For Cd2SeS (P3m1), the aim is to find the strain along [0001] under uniaxial stress at which the band gap comes to 0.553 eV within 0.006 eV. Calculations with PBE, carried out in VASP, settle the matter. It should be kept in mind that the available settings are restricted to 0, +1, +2 and +3 %, and no calculation can be performed between or beyond them.

The search opens with a run at 0 %, which gives 0.673 eV.

The search began at an end of the available settings, where the result proved too high. With every remaining option on the opposite side, the natural next step was +1 %, and it produced 0.634 eV.

The last two runs, joined by a straight line, suggest that the target is reached at about +3.1 %. We therefore take +3 %, the nearest setting, and obtain 0.551 eV.

The value is within the tolerance, so the search stops at this point.